The task is to find which of 13 crystals of four elements has a volume per atom of 19.6 Å³, within 0.7 Å³. The volume per atom is calculated for one candidate at a time, with PBEsol in VASP.

Each candidate appears below with its known mean atomic mass.

```
candidate	structure	mean atomic mass (u)
BaZr2SnO6	P4/mmm	53.4
Al2InBSb4	P3m1	83.3
V2ZnCdO7	C2	35.6
In2B2As3P	Pmm2	63.4
AlAgPtRu	P4_2/mmc	107.8
Ba2CoNiSe4	P4mm	88.5
BaCaTa2O6	I-42m	63.5
CaRu2PbO6	I-42m	54.5
MgGa4CdO8	R3m	38.8
HfTi3C3N	R3m	46.5
Al2In4Sb3P3	P3m1	81.0
CdPb3Se2S2	I4/mmm	119.5
Li4Fe4As3P	Amm2	42.2
```

For crystals of four elements, earlier results link mean atomic mass and volume per atom. A higher value of one mostly comes with a higher value of the other. The choice of candidates follows this.

A first calculation for CaRu2PbO6 yields a volume per atom of 11.7 Å³.

The value is below the target. The next candidate should have a higher mean atomic mass. Ba2CoNiSe4 has 88.5 u, and it gives 23.4 Å³.

A linear estimate gives about 77.5 u for the mean atomic mass. Among the remaining crystals, Al2In4Sb3P3 at 81.0 u is nearest. It gives 28.1 Å³.

For Al2In4Sb3P3, the value went the wrong way. The mean atomic mass alone does not decide the outcome. The search continues. Since the result is too high, In2B2As3P, whose mean atomic mass is lower at 63.4 u, was calculated next, giving 19.4 Å³.

The tolerance is met. The search ends after four runs.